**Biaxial strain in the (001) plane required for a target strain normal to the plane in AlGa2In2Sb5 (Imm2)**

At which biaxial strain in the (001) plane does the strain normal to the plane of AlGa2In2Sb5 (Imm2) come to -3.10 %, within 0.30 %? Calculations with PBE in VASP are used to answer this. The available settings are limited to -3, -1.5, +1.5 and +3 %.

A first run at +1.5 % yields -1.48 %. The last result is too high. Given that a crystal that is stretched in a plane usually gets thinner across it, the search moves to +3 %. This setting yields -2.95 %. With this result the target of -3.10 % is met within the tolerance, after two runs in total.